The task is to find the biaxial strain in the (001) plane at which the density of TaAl3 (I4/mmm) reaches 6.764 g/cm³, within 0.020 g/cm³. We answer it with PBEsol calculations in SIESTA. Calculations are available only at -1, 0, +1 and +2 %, so the answer has to be chosen from among these settings.

Starting at 0 %, the result is 6.978 g/cm³.

As the value we have is too high, we use the fact that stretching a crystal usually lowers its density to decide where to go next. This points to +1 %, for which the calculation gives 6.868 g/cm³.

A linear estimate based on the last two runs gives about +1.9 %. The nearest possible setting, +2 %, yields 6.762 g/cm³.

The result agrees with 6.764 g/cm³ to within the tolerance, and no further runs are needed.

The table below lists every run described above, in the order in which it was carried out.

| strain (%) | density (g/cm³) |
|---|---|
| 0 | 6.978 |
| 1 | 6.868 |
| 2 | 6.762 |